For Al2Ru (Fddd), we ask which biaxial strain in the (100) plane gives a mean nearest-neighbour distance of 2.5888 Å, with a tolerance of 0.0020 Å, and answer it with r2SCAN+SOC runs in the unnamed code. Runs can be performed at -1, -0.5, 0, +0.5 and +1 %, but not at any intermediate setting.

Starting at 0 %, we obtain 2.5699 Å. Because stretching a crystal usually moves its atoms apart, a value that is too low points toward +0.5 %. That run gives 2.5792 Å.

The last two runs suggest, on a straight line, a setting of about +1.02 %. We use +1 % and get 2.5886 Å. This lies within the tolerance, which completes the search.

The runs are gathered in the table that follows, in the order they were performed.

| strain (%) | mean nearest-neighbour distance (Å) |
|---|---|
| 0 | 2.5699 |
| 0.5 | 2.5792 |
| 1 | 2.5886 |